Band gap of Cu3BiS3 (R-3) as a function of biaxial strain in the (0001) plane

This part of the data set records a search for the biaxial strain in the (0001) plane that brings the band gap of Cu3BiS3 (R-3) to 0.730 eV, to within 0.010 eV, using calculations with WC in FLEUR. The crystal structures used here had already been relaxed with PBEsol before these calculations were run. Runs can be carried out at -1.6, -0.8, 0, +0.8 and +1.6 % and at no other settings.

The search begins at 0 %, where the result is 0.602 eV.

Because the value falls short of the target and the right direction cannot be told from a single run, a second run is placed at +0.8 %, with the result 0.532 eV.

A straight line through the last two runs reaches the target at about -1.46 %. The nearest available setting is -1.6 %, and the run there gives 0.736 eV.

The target is reached at -1.6 %, with 0.736 eV. This took three runs in all.

Each run mentioned in this section appears in the table below, arranged in the order of execution.

```
strain (%),band gap (eV)
0,0.602
0.8,0.532
-1.6,0.736
```